**Search among crystals of three elements for a specified effective electron mass**

To find which of 13 crystals of three elements reaches an effective electron mass of 0.533 mₑ (within 0.050 mₑ), candidates were run one by one with rSCAN in GPAW. Prior to the calculations, each structure was relaxed with r2SCAN. The table below lists the band gap of each candidate, taken from earlier calculations.

| candidate | band gap (eV) |
|---|---|
| KSnAs (P6_3mc) | 0.6 |
| Sr3WO6 (R-3) | 3.6 |
| Al6As5P (Pm) | 1.7 |
| Cs3KF4 (Pm-3m) | 5.8 |
| K2CdCl4 (I4/mmm) | 3.9 |
| Ge3Sn3N8 (P-6) | 1.2 |
| In5As3P2 (Imm2) | 0.3 |
| Hf3Ge3N8 (P-6) | 2.0 |
| Ga5As3P2 (Imm2) | 1.4 |
| Ag3AsO3 (R3c) | 2.1 |
| Ca3WO6 (R-3) | 3.8 |
| Ga4SbAs3 (Pmm2) | 0.5 |
| Ag3SCl (R3) | 1.0 |

Guided by earlier results for crystals of three elements, where a larger band gap mostly came with a larger effective electron mass, the search picks candidates accordingly.

First up is Ag3SCl, at 0.245 mₑ. With the result too low, the search moves to Hf3Ge3N8, whose band gap is 2.0 eV, a larger value. It yields 0.331 mₑ. On a linear estimate, the target corresponds to a band gap of about 4.3 eV. Running K2CdCl4, the closest remaining candidate at 3.9 eV, gives 0.507 mₑ. This is the crystal the search was looking for, so it ends here.